This section searches 12 crystals of space group Cm for one with a shear modulus of 88.4 GPa within 2.0 GPa. Each candidate's shear modulus is calculated in turn with MACE-MPA-0, using MACE.

Earlier calculations give the following values of volume per atom for the candidates.

| candidate | volume per atom (Å³) |
|---|---|
| Al2Ga2SbAs2P | 24.204 |
| Si11Ge | 20.785 |
| ZnCdSn2O6 | 13.580 |
| YAl3PN3 | 14.103 |
| Sc2AlGa3P3N3 | 16.172 |
| Ni5Pd2IrSi8 | 13.112 |
| Ga3InSb4 | 31.279 |
| Al3InS6 | 20.584 |
| CuAgGeSe3 | 24.278 |
| MgZn2Te2Se | 29.162 |
| HfIn2GeO7 | 14.622 |
| Co2NiCu | 11.198 |

Previous results show a tendency, within crystals of space group Cm, for a larger volume per atom to go with a lower shear modulus. This informs the order in which candidates are examined. First to be calculated is Ni5Pd2IrSi8, with a shear modulus of 71.2 GPa. Since the result is below the target, Co2NiCu is chosen next for its smaller volume per atom of 11.198 Å³. Its result is 89.7 GPa. This is the crystal that was sought, and the search ends here.